Here we search for the biaxial strain in the (11-20) plane that gives AlIn3O6 (R3) a volume per atom of 11.64 Å³, within 0.01 Å³. Each run is a calculation with PBEsol in VASP. One practical point before we go on: calculations can be done only at 0, +0.5, +1 and +1.5 %.

For a start, we try 0 %, which gives 11.57 Å³. Our result is too low, so we need to move the setting. We know that stretching a crystal usually gives it more volume. That points us to +1 %, which gives 11.70 Å³.

The linear estimate from the last two runs is about +0.54 %. The closest setting we can use is +0.5 %, which gives 11.64 Å³. Good, that lies within the tolerance of the target value. The search ends here.